Finding the right strain along [0001] under uniaxial stress for a chosen mean nearest-neighbour distance in Cd3TeSe2 (P3m1)

At which strain along [0001] under uniaxial stress does the mean nearest-neighbour distance of Cd3TeSe2 (P3m1) reach 2.6533 Å, to within 0.0009 Å? Calculations with bond-order in LAMMPS can answer that. Runs are possible at 0, +0.75, +1.5 and +2.25 %, and at no other settings.

The first run, at 0 %, gives 2.6414 Å. It is well established that stretching a crystal usually moves its atoms apart. Given that the current value is too low, +0.75 % is the natural next choice, and it yields 2.6468 Å. A linear estimate puts the target at about +1.65 %. With +1.5 % as the closest available setting, the calculation returns 2.6527 Å. That meets the target within the tolerance, so no further runs are needed.